Using PBEsol in SIESTA 5.4.2, we searched for the biaxial strain in the (0001) plane giving a minimum direct gap of 2.896 eV for KNbO3 (R3m), to within 0.020 eV. The search was limited to the settings for which runs were possible, namely -1, 0, +1 and +2 %.

At 0 %, the first result was 2.756 eV. The result fell short of the target. To find the direction, a second run followed at +1 %, which gave 2.890 eV. This met the target of 2.896 eV within the tolerance after two runs in total.